### Finding the share of Si replaced by Sn that gives HfSi3O8 (C2) a chosen lattice parameter b

For HfSi3O8 (C2), we want the share of Si replaced by Sn that gives a lattice parameter b of 7.9087 Å within 0.0500 Å. Calculations with PBE in VASP settle this. Runs are possible only at the following settings: 0, 33.3, 66.7 and 100 %.

The first run, at 0 %, gives 7.6713 Å.

Since the first run already used a setting at the edge of the range and gave too low a value, only one direction is left. The run with 66.7 % gives 8.2451 Å.

A linear estimate from the last two runs puts the target near 28 %. We run at 33.3 %, the closest setting available, and get 7.8784 Å.

This is within the tolerance, so the search ends here.